**Selection among crystals that contain tellurium by formation energy**

To find a crystal with a formation energy of -0.2721 eV/atom (tolerance 0.0100 eV/atom) among 8 crystals that contain tellurium, we calculated candidates individually with MACE-MPA-0+D3(BJ) in MACE 0.3.16.

Values of the volume per atom from earlier calculations are available for all candidates and are collected in the table below.

| candidate | volume per atom (Å³) |
|---|---|
| ZrTe5 (Cmcm) | 32.754 |
| Na2Sb2TeSe3 (Pm) | 26.383 |
| InTe (R3m) | 35.228 |
| ZnBe3Te2SeS (Cm) | 20.073 |
| Na2Sb2Te3Se (Pm) | 28.868 |
| Bi5SbTe2S7 (Cm) | 27.514 |
| Bi4TeSe2S3 (P2/m) | 28.006 |
| InTe (C2/m) | 31.169 |

Guided by earlier results for crystals that contain tellurium, candidates were chosen on the basis that a larger volume per atom mostly goes with a higher formation energy among them.

Starting with ZnBe3Te2SeS, we obtain a formation energy of -0.5300 eV/atom. The result falls short of the target. Moving to a larger volume per atom, we calculated Na2Sb2Te3Se (28.868 Å³) and obtained -0.5185 eV/atom. With the value below the target, we turned to InTe (R3m), whose volume per atom is larger at 35.228 Å³, giving -0.2717 eV/atom. Accordingly, this is the crystal being sought, found after three runs.